Screening crystals of space group Fm-3m by their volume per atom

Calculations with OFR2 in VASP are used to identify which of 10 crystals of space group Fm-3m reaches a volume per atom of 13.52 Å³, within 0.10 Å³, by taking the candidates one at a time.

Below, the candidates are listed together with their mean atomic mass, which is already known.

| candidate | mean atomic mass (u) |
|---|---|
| Ba2TiNbO6 | 51 |
| Sr2VAlO6 | 35 |
| Ba2TiSnO6 | 54 |
| SrYPb6 | 177 |
| MnNi6Sn | 66 |
| AlPt7 | 174 |
| Sr2TaAlO6 | 48 |
| AlRh7 | 93 |
| Ba2NbAlO6 | 49 |
| Ba2TaAlO6 | 58 |

For crystals of space group Fm-3m, earlier results suggest that the mean atomic mass and the volume per atom tend to rise together: a higher mean atomic mass mostly comes with a larger volume per atom. This guides the choice of candidates.

Our first calculation is for MnNi6Sn, and it returns a volume per atom of 11.72 Å³.

Being below the target, the result points toward a higher mean atomic mass, so we calculate AlRh7 (93 u) and find 13.51 Å³.

With that, the search is over, since this crystal matches the target within the tolerance after two runs.